For Fe13Co3 (P4/mmm), the biaxial strain in the (001) plane giving an in-plane stress of 4.149 GPa, to within 0.500 GPa, was sought through a series of calculations with EAM in LAMMPS 22 Jul 2025. Only the settings -3, -1.5, +1.5 and +3 % were open to calculation.

The first run, at +1.5 %, gave 2.741 GPa.

+3 % was tried next and gave 5.486 GPa. It had been chosen because the value was too low and because more stretching needs more tensile stress. +1.5 % and +3 % were neighbouring settings, and the target of 4.149 GPa lay between their results, but neither result was within the tolerance. The closer one came from +3 %, with 5.486 GPa. A straight line between the two results reached 4.149 GPa at about +2.3 %.